For Bi2SeO2 (I4/mmm), we look for the biaxial strain in the (110) plane that gives a density of 9.521 g/cm³ (within 0.020 g/cm³). Calculations with PBEsol in Quantum ESPRESSO 7.5 will tell us. Our choice is limited to -0.8, 0, +0.8 and +1.6 %. Any other setting is outside what we can compute.

First try: 0 %. This gives 9.616 g/cm³. So far the value is too high. Since stretching a crystal usually lowers its density, the search moves to +0.8 %. That run gives 9.508 g/cm³. This is close enough to the target of 9.521 g/cm³. We stop here. For the exact target of 9.521 g/cm³, interpolation between the runs gives about +0.704 %.